PET-OMat-S calculations in UPET are used to find at which pressure the lattice parameter a of Li4MgZnSiGeO8 (Pm) equals 4.9147 Å, within 0.0060 Å. The accessible settings are limited to 0, 1.5, 3, 4.5 and 6 GPa, and no intermediate values can be run.

Starting at 4.5 GPa, the result is 4.9450 Å.

Because pressure usually shortens the lattice parameters, a value that is too high indicates which side to search next. The choice is 6 GPa, giving 4.9181 Å. That result lies within the tolerance, so the search stops here after two runs.